This search goes through 9 films that contain aluminium to find one with a band gap of 2.8 eV, within 0.1 eV. The band gap is calculated with PBEsol in the unnamed plane-wave code, one candidate at a time.

The table below collects the mean nearest-neighbour distance for all candidates, known from earlier calculations.

| candidate | crystal structure | film | mean nearest-neighbour distance (Å) |
|---|---|---|---|
| TiAlO3(11-20) | R3c | 9.9 Å | 1.868 |
| AlInSbN(11-20) | P3m1 | 3.9 Å | 2.065 |
| AlP(110) | – | 12 Å, P at the surface | 2.343 |
| Al3Cu3Ag(11-20) | R3m | 6.9 Å | 2.542 |
| Al5GaN6(10-10) | – | 9 Å, Al at the surface | 1.848 |
| Al2Ru(10-10) | CdI2 type | 9.9 Å | 2.494 |
| Sc4AlN5(010) | Immm | 6.6 Å | 2.144 |
| Al3GaP2N2(11-20) | P3m1 | 7.0 Å | 2.021 |
| Al2In7Ru3(100) | – | 10 Å, Al at the surface | 2.589 |

Among films that contain aluminium, those with a larger mean nearest-neighbour distance have mostly shown a smaller band gap in earlier results. That rule guides the choice here. First on the list is Sc4AlN5(010), which gives a band gap of 0.4 eV. That falls short, so the next candidate is Al5GaN6(10-10), with a smaller mean nearest-neighbour distance of 1.848 Å. Its result is 2.8 eV. Here we have found the crystal we wanted, after two runs.